## Pressure as a means to set the lattice parameter c of Pd4SiGe3 (Pm)

At which pressure does the lattice parameter c of Pd4SiGe3 (Pm) reach 6.075 Å, within 0.010 Å? We answer this with PBEsol calculations in GPAW. Calculations are available only at 0, 5, 10 and 20 GPa.

The first run, at 10 GPa, gives 6.107 Å. The current value is too high, and pressure usually shortens the lattice parameters. The search therefore moves to 20 GPa, with 6.056 Å. Settings 10 GPa and 20 GPa are neighbours whose results enclose the target of 6.075 Å. Neither is within tolerance, so no setting qualifies. The closest result, 6.056 Å, comes from 20 GPa. A linear estimate places the target at about 16.3 GPa.